Calculations with PBEsol in VASP serve to find the share of Al replaced by Ga that brings the refractive index of AlF3 (ReO3 type) to 1.385, to within 0.004. Calculations are available only at 0, 33.3, 66.7 and 100 %, so the answer must be chosen from these settings.

A first calculation at 66.7 % yields 1.437. The value is above the target. As a single point gives no direction, the next run is at 33.3 %, which yields 1.408. A linear estimate from the last two results puts the target at about 7 %, so the run is made at 0 %, the closest setting available, and gives 1.384. This agrees with the target of 1.385 within the tolerance, so the search ends after three runs.